## Tuning the transverse strain of ZrNbC2 (R-3m) by strain along [0001] under uniaxial stress

The aim is to find the strain along [0001] under uniaxial stress that brings the transverse strain of ZrNbC2 (R-3m) to 0.197 %, to within 0.040 %. Calculations use PBE in GPAW. We can run at -1.5, -0.75, +0.75 and +1.5 % only.

A first run at +1.5 % returns -0.345 %. Next comes -0.75 %, chosen because a crystal that is stretched in one direction usually shrinks across it and the value so far is too low. This run gives 0.180 %. Since this falls within the tolerance, no further run is needed.